**Target formation energy among crystals of space group Cmmm**

The question here is which of the 14 crystals of space group Cmmm comes to a formation energy of -0.6636 eV/atom, to within 0.1000 eV/atom. Calculations are done one candidate at a time, with PBEsol in GPAW.

Earlier calculations give the following values of mean nearest-neighbour distance for the candidates:

```
candidate   mean nearest-neighbour distance (Å)
HfSi                                     2.7204
ZrHfO4                                   2.0892
Zr2InCoAu                                2.6594
MnW                                      2.5552
MgPt3O6                                  2.0055
TiIrO4                                   1.9669
V2GeO                                    2.1260
Ca3Zr2HfO9                               2.1376
Hf3SiO8                                  1.9248
ZrGa2                                    2.7557
Ba2SrZr3O9                               2.2455
TiSi                                     2.6190
NaLiTa2S6                                2.4870
TaAl4W                                   2.7237
```

For crystals of space group Cmmm, earlier results link a larger mean nearest-neighbour distance to a higher formation energy in most cases, so candidates were chosen with this in mind.

The first candidate is MgPt3O6, with a formation energy of -1.0452 eV/atom. With the result too low, the next choice is ZrHfO4, which has a larger mean nearest-neighbour distance (2.0892 Å). The calculation gives -3.4916 eV/atom. The result for ZrHfO4 moved away from the target, against the rule of thumb, so mean nearest-neighbour distance does not decide the matter on its own. The search continues. As the result falls short of the target, the next candidate has a larger mean nearest-neighbour distance. ZrGa2 (2.7557 Å) yields -0.6396 eV/atom. As this is close enough to the target of -0.6636 eV/atom, no further crystals were examined.